Using TASK in GPAW 26.7.0, candidates from 12 crystals that contain zinc are calculated one after the other until one has a minimum direct gap within 0.08 eV of 1.88 eV. No relaxation was part of these runs. The structures had already been relaxed with r2SCAN.

Candidates and their known mean atomic mass:

| candidate | mean atomic mass (u) |
|---|---|
| Zn3CdS4 (Pmm2) | 54.6 |
| K4ZnAs2 (R-3m) | 53.1 |
| ZnPbSe2 (Pmn2_1) | 107.6 |
| Ca2ZnAs2 (I4/mmm) | 59.1 |
| Zn4Te3Se (P-4m2) | 90.4 |
| ZnBeSe2 (Pmn2_1) | 58.1 |
| MgZn5Te5S (P3m1) | 85.1 |
| Zn2HgSe2S (Imm2) | 86.9 |
| Zn2Cd2Te3Se (P3m1) | 102.2 |
| Zn5HgTe5S (P3m1) | 99.8 |
| Sr2ZnN2 (I4/mmm) | 53.7 |
| Zn2GeSnO6 (R3) | 41.8 |

Earlier results for crystals that contain zinc show that those with a higher mean atomic mass mostly have a smaller minimum direct gap. This guides the choice among the candidates.

For K4ZnAs2, the first candidate, the calculated minimum direct gap is 2.73 eV. Above target, so the next pick is Zn2HgSe2S, whose mean atomic mass, 86.9 u, is higher. Result: 1.62 eV. A linear estimate from the last two results places the target near a mean atomic mass of 79.0 u. The closest remaining candidate is MgZn5Te5S (85.1 u), which gives 1.89 eV. That matches the target within tolerance, and the search ends with this crystal.